Calculations with rev-vdW-DF2 in VASP 6.6.1 were run on one candidate at a time to find which of 8 sheets that contain bromine had an electron affinity of 4.49 eV, within 0.03 eV. For each candidate, band gap was available from earlier calculations and is shown here.

| candidate | form | band gap (eV) |
|---|---|---|
| SbBrO | single layer | 1.77 |
| WMoBr4O4 | single layer | 0.98 |
| Ge2PBr | 2 layers | 1.17 |
| MnZnBr4 | single layer | 1.36 |
| PbBr2 | turned 180°, Br over a deeper Br | 2.64 |
| InBr3 | 2 layers | 2.56 |
| Al2InTlBr8 | single layer | 2.36 |
| Cd3Br4Cl2 | 2 layers | 3.04 |

For sheets that contain bromine, earlier results indicated that electron affinity mostly fell as band gap rose, with a larger band gap giving a smaller electron affinity. Candidates were chosen accordingly. The first candidate was WMoBr4O4, with an electron affinity of 6.00 eV. The result was above the target, so the next candidate had a larger band gap. This was PbBr2 (2.64 eV), which gave 4.50 eV. This crystal met the tolerance, and the search ended with it. In total, two runs were made.